Selecting from crystals of space group Pmn2_1 by minimum direct gap

This brief records a search among 11 crystals of space group Pmn2_1 for a minimum direct gap of 0.60 eV (tolerance 0.06 eV). Each candidate is calculated in turn with VASP at the PBE level. The volume per atom of each candidate is known from earlier calculations and is listed below.

| candidate | volume per atom (Å³) |
|---|---|
| GaInAsP | 25.0 |
| LiAgH2 | 10.6 |
| GaHO2 | 8.2 |
| MgZnTe2 | 32.0 |
| CdPbTe2 | 34.8 |
| Sc2SnPbO6 | 12.9 |
| MgAu2SiS4 | 23.3 |
| WSnO5 | 14.5 |
| MgAg2SiS4 | 22.1 |
| Ga2PCl | 21.1 |
| TiCO4 | 13.6 |

Earlier results for crystals of space group Pmn2_1 show that those with a larger volume per atom mostly have a smaller minimum direct gap. This relation guides the choice of the next candidate.

The first result, for TiCO4, is 0.72 eV. Since the value exceeds the target, the next candidate has a larger volume per atom. This is WSnO5 (14.5 Å³), which yields 1.27 eV. Against expectation, WSnO5 gives a value further from the target. Volume per atom evidently does not decide the outcome alone, and the search proceeds. Being too high, the last result points to a larger volume per atom. Ga2PCl, with 21.1 Å³, is calculated next and gives 0.60 eV. Since the value is sufficiently close to the target of 0.60 eV, this is the crystal that was being looked for. The search required three runs.